Calculations with PBE+D3, run in CP2K, are used here to find the pressure that brings the density of ZnO (wurtzite) to 5.649 g/cm³ within 0.020 g/cm³. Not every setting is open to calculation. Runs can be carried out at 0, 4, 8 and 12 GPa only.

At 12 GPa, the starting point, the result is 5.925 g/cm³. It is well established that pressure raises the density. Given that the current value is too high, 4 GPa is the natural next choice, and it yields 5.640 g/cm³.

That is within the tolerance, so the search ends after two runs. For exactly 5.649 g/cm³, interpolation between the runs gives a setting of about 4.25 GPa.